# SiH9C3Cl (P2_1/m): pressure required for a given volume per atom

Problem: at which pressure does the volume per atom of SiH9C3Cl (P2_1/m) reach 10.3 Å³, within 0.1 Å³? Calculations with PET-OMat-S+D3(BJ) in UPET answer this. The calculations are restricted to the settings 0, 0.5, 1 and 1.5 GPa.

At 1.5 GPa, the first run yields 9.5 Å³.

The last result is too low, and pressure lowers the volume per atom. Accordingly, 0.5 GPa is tried next. It yields 10.3 Å³. The result lies within the tolerance, and the search stops here, after two runs.